### A search through crystals that contain zinc for a specific minimum direct gap

The question is which of 14 crystals that contain zinc has a minimum direct gap of 1.3 eV, within 0.1 eV. The minimum direct gap is calculated with LDA in Quantum ESPRESSO, one candidate at a time. The crystal structures were relaxed beforehand with PBEsol, not with the method used for these values. The mean atomic mass of each candidate, known in advance, is listed here.

<table>
<tr><th>candidate</th><th>structure</th><th>mean atomic mass (u)</th></tr>
<tr><td>ZnPb5SeS5</td><td>P2</td><td>111.72</td></tr>
<tr><td>SrZnF4</td><td>P4/mmm</td><td>38.17</td></tr>
<tr><td>Sc2ZnO4</td><td>spinel</td><td>31.33</td></tr>
<tr><td>Zn3HgPbS5</td><td>R3m</td><td>76.42</td></tr>
<tr><td>CaZn2Cd3S6</td><td>P3m1</td><td>58.37</td></tr>
<tr><td>Zn3Te2Se</td><td>I-4m2</td><td>88.39</td></tr>
<tr><td>Mg3ZnO4</td><td>P4/mmm</td><td>25.29</td></tr>
<tr><td>CaZnF4</td><td>Cmmm</td><td>30.24</td></tr>
<tr><td>MgZn2O3</td><td>Imm2</td><td>33.84</td></tr>
<tr><td>ZnCdSe2</td><td>P3m1</td><td>83.93</td></tr>
<tr><td>Zn4HgTe5</td><td>R3m</td><td>110.01</td></tr>
<tr><td>ZnCd3Te4</td><td>P-43m</td><td>114.13</td></tr>
<tr><td>Zn2Pb2TeSe2S</td><td>P3m1</td><td>107.85</td></tr>
<tr><td>ZnCdSn2O6</td><td>R3</td><td>51.12</td></tr>
</table>

A rule of thumb from earlier work on crystals that contain zinc: where the mean atomic mass is higher, the minimum direct gap is mostly smaller. This guides the choice here.

Starting with Zn4HgTe5, the result is 0.3 eV. That is too low, so the next candidate should have a lower mean atomic mass: Zn3Te2Se, with 88.39 u. It gives 0.9 eV. A straight line through the last two results puts the target at a mean atomic mass of about 73.98 u. Of the remaining candidates, Zn3HgPbS5 comes nearest (76.42 u), and it gives 0.9 eV. The result is below the target, so I moved to a crystal with a lower mean atomic mass, namely CaZn2Cd3S6 (58.37 u). That gives 1.2 eV. So this crystal is the one, found after four runs.